Using PBE in VASP, we calculate the formation energy of 12 crystals of three elements one after the other until one reaches -1.4804 eV/atom within 0.0600 eV/atom. Previous calculations provide the mean nearest-neighbour distance of all candidates, and the following table summarizes them.

| candidate | structure | mean nearest-neighbour distance (Å) |
|---|---|---|
| BiSbO4 | P-4m2 | 2.1819 |
| Ga2Ge2O7 | Fd-3m | 1.9353 |
| SrMnSi2 | I4/mmm | 2.6601 |
| Nb6AlPt | Pm-3 | 2.6556 |
| Hf3W4Si5 | Cm | 2.5405 |
| ZrCuPb | P6_3/mmc | 2.8090 |
| GeSnO4 | Pmmm | 1.9758 |
| SrAg2Au3 | Cmmm | 2.9216 |
| CuAu2Sb2 | I4/mmm | 2.9016 |
| Ga4AsN3 | Pmm2 | 2.0516 |
| Mn3NiTe4 | C2/m | 2.7644 |
| RbIO4 | I4_1/a | 1.9999 |

Earlier calculations on crystals of three elements reveal a trend: the crystals with a larger mean nearest-neighbour distance mostly show a higher formation energy as well. The search follows this trend. We begin with CuAu2Sb2, which gives 0.2697 eV/atom. This result is too high, so we turn to a crystal with a smaller mean nearest-neighbour distance: Ga2Ge2O7, whose mean nearest-neighbour distance is 1.9353 Å. It gives -1.5108 eV/atom. Here the result agrees with the target of -1.4804 eV/atom, which identifies this crystal as the one sought.